### Search over thickness of a film with (110) faces for a target electron affinity in AlN (zinc blende)

Calculations with LDA in VASP were used to determine at which thickness of a film with (110) faces the electron affinity of AlN (zinc blende) comes to 3.781 eV, within 0.030 eV. Runs are available at 4.6, 9.2, 13.8 and 18.5 Å and at no other settings, which means the setting in question can only be one of these.

At 9.2 Å, the first value obtained is 3.220 eV. The result falls short of the target, and a second point is needed to tell which way to move. At 18.5 Å, the value is 3.116 eV. The last step went the wrong way, so the next run is placed on the other side, at 4.6 Å, and gives 3.768 eV. Since the value is within the tolerance, the search ends at this run, having used three runs in total.

For reference, the runs discussed so far are listed below in chronological order.

| thickness (Å) | electron affinity (eV) |
|---|---|
| 9.2 | 3.220 |
| 18.5 | 3.116 |
| 4.6 | 3.768 |